## Searching crystals that contain zirconium for a chosen volume per atom

Among 15 crystals that contain zirconium, we look for one with a volume per atom of 20.59 Å³, within 0.70 Å³. We calculate candidates one by one with MACE-MPA-0 in MACE 0.3.16.

The mean atomic mass is known for all candidates. The table collects it.

\begin{tabular}{lr}
\hline
candidate & mean atomic mass (u) \\
\hline
ZrGe2Sn (P-4m2) & 88.80 \\
SrZrTiPbO6 (I-4) & 52.99 \\
SrZrAl2O6 (I-42m) & 32.88 \\
Cs4ZrSnI12 (R-3m) & 125.80 \\
Zr3HfO8 (P2) & 48.35 \\
ZrHfO4 (I4\_1md) & 55.62 \\
Ca3ZrTi2O9 (P4/mmm) & 30.08 \\
Zr2HfAl3Ni3 (Amm2) & 68.66 \\
Zr2AuSe4 (spinel) & 99.33 \\
Zr2HfSiO8 (Pmmm) & 43.08 \\
ZrHf3PC3 (Pmmm) & 86.71 \\
Zr3GeO8 (P-4m2) & 39.52 \\
ZrW4N5 (I4/m) & 89.66 \\
ZrNb (Cmmm) & 92.06 \\
ZrHfN2 (Fdd2) & 74.43 \\
\hline
\end{tabular}

Earlier results for crystals that contain zirconium show that those with a higher mean atomic mass mostly have a larger volume per atom. We use this to guide the choice. We begin the search with SrZrAl2O6 and obtain 10.46 Å³. The value is too low. Next comes ZrHfO4, whose mean atomic mass of 55.62 u is higher, and it gives 13.03 Å³. A linear estimate from the last two results points to a mean atomic mass of about 122.51 u. We take Cs4ZrSnI12, at 125.80 u the closest remaining candidate, and obtain 48.74 Å³. A straight line through the last two results puts the target at a mean atomic mass of about 70.48 u. Of the candidates left, Zr2HfAl3Ni3 comes nearest (68.66 u), and it gives 15.90 Å³. Joining the last two results with a straight line, we expect the target near a mean atomic mass of 76.82 u. The nearest candidate left is ZrHfN2, with 74.43 u. It yields 11.94 Å³. Contrary to the rule of thumb, ZrHfN2 takes us further from the target. Clearly, the mean atomic mass is not all that counts. We need a higher value, so we choose ZrNb, with a higher mean atomic mass of 92.06 u. Its result is 20.50 Å³. The result lies within the tolerance of the target, which makes this the crystal we seek.